The aim here is to find the pressure at which Be (hcp) has a density of 1.969 g/cm³, give or take 0.010 g/cm³. Each run uses PET-OMAD-S in UPET. The available settings are limited to 0, 4, 8, 12 and 16 GPa.

The search opens with a run at 0 GPa. The result is 1.913 g/cm³. So far the result is too low, and pressure raises the density. That points to 8 GPa, and the run there gives 2.030 g/cm³. Using a straight line through the two latest runs, the estimate is about 3.8 GPa. The nearest setting available is 4 GPa. Result: 1.972 g/cm³. After three runs, the target is met at 4 GPa, where the result is 1.972 g/cm³.